## Finding the share of I replaced by Cl at which Cs2SnI6 (Fm-3m) reaches a target mean nearest-neighbour distance

To find the share of I replaced by Cl that brings the mean nearest-neighbour distance of Cs2SnI6 (Fm-3m) to 3.2209 Å (tolerance 0.0200 Å), we ran a series of PBE calculations in VASP 6.6.1. Within this study, runs can be made at 0, 33.3, 50, 83.3 and 100 % and at no other setting.

At 83.3 %, the initial calculation yields 2.8342 Å. The value falls short of the target, and with a single run the direction is unknown. At 50 %, a second calculation gives 2.9680 Å.

Moving further in the same direction, to 33.3 %, yields 3.0399 Å. That step was correct in direction but too short. At 0 %, further on, the result is 3.2107 Å. After four runs, the setting 0 % gives 3.2107 Å, which meets the target of 3.2209 Å.